We search 12 films that contain hafnium for one with an ionisation energy of 6.00 eV, within 0.10 eV. Each candidate is calculated separately with PBEsol in the unnamed plane-wave code. Here is the band gap of each candidate, taken from earlier calculations.

\begin{tabular}{lrrr}
\hline
candidate & crystal structure & film & band gap (eV) \\
\hline
ZrHfC2(10-10) & R-3m & 3.8 Å & 0.38 \\
HfSnO4(100) & Cmmm & 10.2 Å & 1.17 \\
K2HfSb2S6(10-10) & P-3 & 17.6 Å & 1.57 \\
KLaHf2O6(100) & I-42m & 11.4 Å & 3.79 \\
Sr2HfSiO6(110) & Fm-3m & 5.5 Å & 1.61 \\
Hf2Ti2TeO7(100) & – & 12 Å, Te at the surface & 0.51 \\
Sr2ZrHfO6(100) & I4/m & 8.6 Å & 3.68 \\
HfSiO4(110) & I4\_1/amd & 11.6 Å & 4.58 \\
HfNF(110) & half-Heusler & 5.4 Å & 2.75 \\
Hf2CN4(11-20) & P-3m1 & 8.8 Å & 1.93 \\
Hf2SO3(110) & – & 11 Å, S at the surface & 0.25 \\
SrHfO3(001) & Pnma & 8.6 Å & 3.61 \\
\hline
\end{tabular}

Earlier results show a trend for films that contain hafnium. A larger band gap usually comes with a higher ionisation energy. We choose candidates with this in mind. We start with Sr2ZrHfO6(100), which gives 5.88 eV. Since the result is too low, the next candidate has a larger band gap: KLaHf2O6(100), at 3.79 eV, giving 5.95 eV. This is the crystal we wanted. We stop here.